### Finding the biaxial strain in the (001) plane that gives Cr2MoSi6 (C222) the wanted minimum direct gap

The aim here is to find the biaxial strain in the (001) plane at which Cr2MoSi6 (C222) has a minimum direct gap of 0.47 eV, within 0.01 eV. The calculations use PBE in VASP 6.6.1. Keep in mind that results exist only at -2.4, -1.6, -0.8 and 0 %.

The first run, at 0 %, gives 0.42 eV. At the end of the range, the first run gave a value that is too low. That leaves settings on one side only. Next is -1.6 %, which gives 0.54 eV. Drawing a straight line through the last two results puts the target near -0.67 %. The nearest setting we can use is -0.8 %, with a result of 0.48 eV. That result is within the tolerance, which ends the search.